Matching a desired maximum atomic spin moment within crystals of the Cu3Au type

Which of 9 crystals of the Cu3Au type has a maximum atomic spin moment of 1.77 μB, within 0.10 μB? To answer this, the maximum atomic spin moment is calculated candidate by candidate at the WC level using GPAW 26.7.0.

For each candidate, the density of states near the Fermi level is already available from earlier calculations and is reported below.

```json
[
  {"candidate": "MnNi3", "DOS within 0.2 eV of the Fermi level (states/eV per atom)": 1.1},
  {"candidate": "Ni3Pd", "DOS within 0.2 eV of the Fermi level (states/eV per atom)": 1.6},
  {"candidate": "MnAg3", "DOS within 0.2 eV of the Fermi level (states/eV per atom)": 0.6},
  {"candidate": "Mn3Ge", "DOS within 0.2 eV of the Fermi level (states/eV per atom)": 1.1},
  {"candidate": "Ni3Au", "DOS within 0.2 eV of the Fermi level (states/eV per atom)": 1.7},
  {"candidate": "Fe3Ni", "DOS within 0.2 eV of the Fermi level (states/eV per atom)": 1.4},
  {"candidate": "Ni3Pt", "DOS within 0.2 eV of the Fermi level (states/eV per atom)": 1.6},
  {"candidate": "MnPt3", "DOS within 0.2 eV of the Fermi level (states/eV per atom)": 0.8},
  {"candidate": "MnCu3", "DOS within 0.2 eV of the Fermi level (states/eV per atom)": 0.7}
]
```

The choice of candidates is guided by the observation, from earlier results for crystals of the Cu3Au type, that a higher density of states near the Fermi level tends to coincide with a smaller maximum atomic spin moment.

We begin with MnCu3, for which the maximum atomic spin moment is 3.48 μB.

Since the result lies above the target, the next candidate should have a higher density of states near the Fermi level. The choice is MnNi3 (1.1 states/eV per atom), giving 2.96 μB.

The result is above the target, so Fe3Ni, with a higher density of states near the Fermi level of 1.4 states/eV per atom, is calculated next and gives 1.82 μB.

Agreement with 1.77 μB is achieved within the tolerance, identifying this crystal as the one sought.